Screening crystals of space group I-4m2 that contain sulfur for a target lattice thermal conductivity at 300 K

Candidates from 13 crystals of space group I-4m2 that contain sulfur are calculated one by one with PBEsol in VASP 6.6.1 until one has a lattice thermal conductivity at 300 K of 6.20 W/(m K) within 0.50 W/(m K). The table lists the transverse speed of sound of each candidate from previous calculations.

| candidate | transverse speed of sound (km/s) |
|---|---|
| Cd2HgSeS2 | 1.6 |
| Hg3TeS2 | 1.3 |
| Zn3SeS2 | 2.6 |
| Cd3SeS2 | 1.8 |
| Mg2Zn3SeS4 | 2.5 |
| Mg3SeS2 | 2.6 |
| ZnCd2S3 | 2.1 |
| Mg2CdS3 | 2.4 |
| Zn2CdS3 | 2.5 |
| MgHg2S3 | 1.7 |
| Zn2CdSeS2 | 2.3 |
| MgZn2SeS2 | 2.6 |
| Cd3Te2S | 1.6 |

Earlier results for crystals of space group I-4m2 that contain sulfur show that those with a higher transverse speed of sound mostly have a higher lattice thermal conductivity at 300 K, which guides the choice.

For the first candidate, Hg3TeS2, the lattice thermal conductivity at 300 K is 0.57 W/(m K). Being too low, the result calls for a higher transverse speed of sound. Cd3SeS2, with 1.8 km/s, gives 8.30 W/(m K). From the last two results, a straight line suggests a transverse speed of sound of about 1.7 km/s. MgHg2S3, with 1.7 km/s, is nearest among the rest and gives 1.57 W/(m K). The search ended with no match. The guiding rule and the results so far place the transverse speed of sound of the wanted crystal between 1.7 km/s and 1.8 km/s. No untried candidate lies in this interval. Closest result: Cd3SeS2, with 8.30 W/(m K).